Objective: find the biaxial strain in the (001) plane at which the density of WMo3N2 (Cm) reaches 11.750 g/cm³, within 0.006 g/cm³. Method: PBEsol calculations in Quantum ESPRESSO 7.5. The accessible settings are limited to -0.5, 0, +0.5 and +1 %.

At 0 %, the first result is 11.710 g/cm³. Status: too low. Because stretching a crystal usually lowers its density, the search moves to -0.5 %, which yields 11.748 g/cm³. This is within tolerance of the target, and the search ends.